The aim here is to find the strain along [0001] under uniaxial stress at which Zr2Te3 (R-3) has a volume per atom of 28.746 Å³, to within 0.006 Å³. The runs were done with MACE-MPA-0 in MACE 0.3.16. Calculations are available only at the following settings: 0, +0.5, +1 and +1.5 %.

The first run, at 0 %, gives 28.707 Å³. The value so far is too low. Since stretching a crystal usually gives it more volume, the next setting to try is +1 %, which gives 28.791 Å³.

From the last two runs, a linear estimate places the target at about +0.46 %. At +0.5 %, the closest available setting, the result is 28.748 Å³. That is close enough to the target of 28.746 Å³, and the search ends.

For reference, here are the runs from this entry in the order in which they were done.

| strain (%) | volume per atom (Å³) |
|---|---|
| 0 | 28.707 |
| 1 | 28.791 |
| 0.5 | 28.748 |